### Finding the share of Be replaced by Mg at which BeTe (zinc blende) reaches a wanted lattice parameter a

We look for the share of Be replaced by Mg at which BeTe (zinc blende) has a lattice parameter a of 6.4654 Å (to within 0.0400 Å), using r2SCAN+rVV10 in VASP 6.6.1. Runs can be performed at 0, 25, 75 and 100 %, but not at any intermediate setting.

Starting at 75 %, we obtain 6.2432 Å.

That is below the target. A second run, at 25 %, gives 5.8590 Å and shows the direction.

Since the value moved away from the target, we turn to 100 %, which yields 6.4389 Å.

This matches the target of 6.4654 Å within the tolerance, so the search ends.